Among 15 crystals that contain zinc, the question is which has a band gap of 1.12 eV, within 0.07 eV. To answer it, candidates are calculated in turn with r2SCAN in GPAW. Earlier calculations give the formation energy for every candidate, as listed below.

<table>
<tr><th>candidate</th><th>structure</th><th>formation energy (eV/atom)</th></tr>
<tr><td>Zn4SiGeSn2N8</td><td>P1</td><td>-0.355</td></tr>
<tr><td>Zn2Cd2TeSeS2</td><td>Amm2</td><td>-0.745</td></tr>
<tr><td>MgZn7O8</td><td>Cm</td><td>-1.786</td></tr>
<tr><td>ZnBiS</td><td>Pnma</td><td>-0.345</td></tr>
<tr><td>Zn5CdSe4S2</td><td>R3</td><td>-0.858</td></tr>
<tr><td>ZnCo6P4</td><td>P-6m2</td><td>-0.404</td></tr>
<tr><td>ZnCdSn4O10</td><td>Amm2</td><td>-1.689</td></tr>
<tr><td>Li2ZnGeSe2S2</td><td>Fmm2</td><td>-0.955</td></tr>
<tr><td>Zn2BeHg3S6</td><td>Cm</td><td>-0.585</td></tr>
<tr><td>ZnAl2SnN4</td><td>Pm</td><td>-0.776</td></tr>
<tr><td>Zn7CdO8</td><td>P3m1</td><td>-1.552</td></tr>
<tr><td>Zn3As2</td><td>P4_2/nmc</td><td>-0.222</td></tr>
<tr><td>Cu2ZnSnS4</td><td>Pmn2_1</td><td>-0.589</td></tr>
<tr><td>ZnCd6Hg3Te8Se2</td><td>C2</td><td>-0.490</td></tr>
<tr><td>Mg3Zn2Cd3Se8</td><td>Pm</td><td>-1.034</td></tr>
</table>

For crystals that contain zinc, previous results suggest a simple guide: where the formation energy is higher, the band gap is mostly smaller. The candidates are picked with this in mind.

The first calculation, for ZnCd6Hg3Te8Se2, gives a band gap of 0.55 eV.

Since the result lies below the target, we turn to a crystal with a lower formation energy. This is Li2ZnGeSe2S2, at -0.955 eV/atom, and it gives 1.67 eV.

Joining the last two results by a straight line, the target falls at a formation energy of roughly -0.727 eV/atom. Among those left, Zn2Cd2TeSeS2 with -0.745 eV/atom is nearest, and its result is 1.08 eV.

This crystal meets the target of 1.12 eV, and the search stops after three runs.